We want the strain along [001] under uniaxial stress that brings the uniaxial stress of MgSiN2 (I-42d) to 0.727 GPa, with a tolerance of 0.100 GPa. To find it, we run calculations with PBE in the unnamed code at several settings. Keep in mind that results can be obtained for -1.6, -0.8, +0.8 and +1.6 % only, so those are the settings we can check.

Run one is at -1.6 % and yields -1.279 GPa. The current value is too low, and more stretching needs more tensile stress. Both together point to +0.8 % as the next setting. Running it gives 0.700 GPa. That is close enough to the target of 0.727 GPa, and we can stop.